Among 10 crystals that contain rubidium, we looked for a band gap of 4.2 eV, within 0.2 eV. The band gap was computed with HSE06+D3(BJ) in VASP 6.6.1 for one candidate at a time. We took the structures from earlier relaxations with PBEsol. The mean atomic mass of each candidate is known and given in the table.

| candidate | structure | mean atomic mass (u) |
|---|---|---|
| Rb2AuSbI6 | P4/mmm | 125.1 |
| RbLiS | P4/nmm | 41.5 |
| RbAgCl2 | P-3m1 | 66.1 |
| Cs3Rb5O4 | R3m | 74.2 |
| RbCl | rock salt | 60.5 |
| RbNaS | P4/nmm | 46.8 |
| Rb2CuSbCl6 | P-3m1 | 56.9 |
| RbAu | CsCl type | 141.2 |
| RbAgBr2 | P-3m1 | 88.3 |
| RbAgS | P4/nmm | 75.1 |

For crystals that contain rubidium, earlier results show that the band gap is mostly smaller where the mean atomic mass is higher. The search made use of this. The first candidate is RbAu. Its band gap is 0.2 eV. The result falls short of the target. Cs3Rb5O4, with its lower mean atomic mass of 74.2 u, gives 1.5 eV. The value is too low. The next candidate, RbLiS, has a lower mean atomic mass of 41.5 u and gives 4.0 eV. Its value matches 4.2 eV within the tolerance, so this crystal is the one we looked for.